We look for a longitudinal speed of sound of 4.05 km/s, within 0.03 km/s, among 11 crystals that contain selenium. Each candidate is calculated in turn with revPBE+D3(BJ) in CP2K.

For each candidate, the volume per atom is already available from earlier work. The table lists them.

```
candidate     structure  volume per atom (Å³)
Cd2HgTe2Se        I-4m2                32.372
Cd5TeSe4          I-4m2                29.600
Zn2Hg2SeS3         P3m1                22.978
Zn2Cd3SeS4          R3m                23.171
CdSe        zinc blende                28.352
Cd2TeSe           P-4m2                31.176
Cd3Hg2SeS4          R3m                25.957
Cd4TeSe3          P-43m                29.753
Cd2SeS            P-4m2                26.613
AgSe3             Im-3m                20.296
AgTeSe2          I4/mmm                22.543
```

For crystals that contain selenium, earlier results suggest that volume per atom and longitudinal speed of sound move in opposite directions: a larger volume per atom usually means a lower longitudinal speed of sound. This is how the candidates are chosen. Candidate 1 is CdSe. The calculation gives 3.51 km/s. Too low, so a smaller volume per atom is wanted next. AgTeSe2, with 22.543 Å³, gives 3.99 km/s. That is below the target, so the next candidate has a smaller volume per atom: AgSe3, at 20.296 Å³. It gives 4.07 km/s. This crystal is the one that was looked for, so the search stops here.